## Exercise: the volume per atom of YSc2N3 (Immm) as a function of the strain along [100] under uniaxial stress

Suppose we need YSc2N3 (Immm) with a volume per atom of 12.37 Å³, within 0.01 Å³. Which strain along [100] under uniaxial stress achieves this? Calculations with PBEsol in SIESTA will tell. Calculations are available only at the following settings: -0.5, 0, +0.5 and +1 %.

To start, we try -0.5 %, which gives 12.25 Å³. Recall that stretching a crystal usually gives it more volume. The value so far being too low, the next run takes 0 %, and the result is 12.29 Å³. Fitting a straight line to the last two results puts the target at roughly +1.00 %. Running at +1 %, the nearest setting, gives 12.36 Å³. We have reached the target of 12.37 Å³ within the tolerance, so we stop.